The question for LiPbN (P4_2/mmc) is this: at which pressure does its lattice parameter a come to 3.740 Å, within 0.006 Å? Calculations with PBE in VASP 6.6.1 will tell us. Here the choice is limited: a run can be performed at 0, 1.5, 3, 4.5 and 6 GPa, and at no other setting.

Starting at 0 GPa, we obtain 3.865 Å. To correct a value that is too high, we use the fact that pressure usually shortens the lattice parameters. It points to 1.5 GPa as the next setting, for which we find 3.829 Å. We are moving in the right direction but have not gone far enough. Continuing to 3 GPa, we obtain 3.795 Å. If we draw a straight line through the last two results, it meets the target at roughly 5.4 GPa. We therefore run at 6 GPa, the closest setting available, and obtain 3.736 Å. This meets the target of 3.740 Å within the tolerance, which brings the search to an end.